Task: find the biaxial strain in the (010) plane at which the volume per atom of TiNiPt2Si4 (Pm) reaches 14.841 Å³ within 0.010 Å³, using PET-OMat-S calculations in UPET. The calculations can be run at -2, -1, 0, +1 and +2 % and at no other setting.

First, at 0 %, the result is 14.739 Å³.

The current value is too low. As stretching a crystal usually gives it more volume, +2 % is the setting to try next. It gives 14.837 Å³.

This is within the tolerance of the target, so the search ends.